# Biaxial strain in the (001) plane as a control parameter for the volume per atom of Nb2Pd3Se8 (Pbam)

This section determines which biaxial strain in the (001) plane brings the volume per atom of Nb2Pd3Se8 (Pbam) to 23.8 Å³ within 0.1 Å³, using r2SCAN in VASP. Calculations are available only at -2, -1, 0, +1 and +2 %.

Beginning at 0 %, the calculation returns 23.4 Å³.

It is known that stretching a crystal usually gives it more volume. Given a result that is too low, the search continued with +1 %, which gave 23.8 Å³. The result is close enough to 23.8 Å³ to lie within the tolerance, so the search stops here.